Here's a search through 15 films with (11-20) faces that contain nitrogen for an ionisation energy of 6.419 eV (tolerance 0.100 eV). Each ionisation energy is an HSE06 calculation in VASP, done one candidate at a time. The atomic positions and cells were relaxed with PBEsol first, and the calculations here were run on those structures. From earlier calculations we already know the band gap of every candidate:

```
candidate            crystal structure                    film  band gap (eV)
In20As3P15N2(11-20)                  –  10 Å, N at the surface           1.47
Sr2IN(11-20)                      R-3m                   7.9 Å           1.64
Sc5Al3In2N10(11-20)                  –  8 Å, In at the surface           1.21
Sc2Al5In3N10(11-20)                  –  8 Å, Sc at the surface           2.71
GaAlN2(11-20)                     P3m1                   9.4 Å           3.61
YScAlN3(11-20)                    P3m1                   4.8 Å           1.46
ScAlN2(11-20)                     P3m1                   5.0 Å           2.76
MgTiIn2N4(11-20)                 P-6m2                   8.8 Å           1.22
AlGaPN(11-20)                     P3m1                   7.0 Å           2.03
MgGeN2(11-20)                     P3m1                   4.8 Å           1.99
B2PN(11-20)                        R3m                   5.8 Å           2.03
MgSnN2(11-20)                      R3m                   3.4 Å           2.24
Al3P2N(11-20)                     P3m1                   7.2 Å           2.33
AlBN2(11-20)                      P3m1                   4.3 Å           3.12
Al2PN(11-20)                       R3m                   3.4 Å           3.60
```

For films with (11-20) faces that contain nitrogen, earlier results suggest that those with a larger band gap mostly have a higher ionisation energy too. That helps narrow down which candidate to try. The first calculation is for Sc2Al5In3N10(11-20). It gives 4.943 eV. Too low means going to a larger band gap. For GaAlN2(11-20) (band gap 3.61 eV) the result is 6.623 eV. The linear estimate from the last two results is a band gap of about 3.50 eV. Al2PN(11-20) comes closest among those left, with 3.60 eV, and gives 6.472 eV. It's within the tolerance, so this is the one. Total: three runs.